## Tuning the lattice parameter c of Al3InN4 (P3m1) by adjusting the pressure

The question here is at which pressure the lattice parameter c of Al3InN4 (P3m1) reaches 10.4454 Å, within 0.0070 Å. We answer it with PBEsol calculations in the unnamed code. The available settings for this search are 0, 2, 4, 6 and 8 GPa, so the answer has to be taken from these alone.

The initial setting is 0 GPa, and it gives 10.4593 Å. Because pressure usually shortens the lattice parameters, a result that is too high tells us which side of the range to try next. We therefore choose 2 GPa and obtain 10.4236 Å. The target of 10.4454 Å lies between the results for 0 GPa and 2 GPa. These are neighbouring settings, and neither is within the tolerance, so the search stops without a match. Of the two, 0 GPa is closer, at 10.4593 Å. Drawing a straight line between the results, the target would be reached at about 0.8 GPa.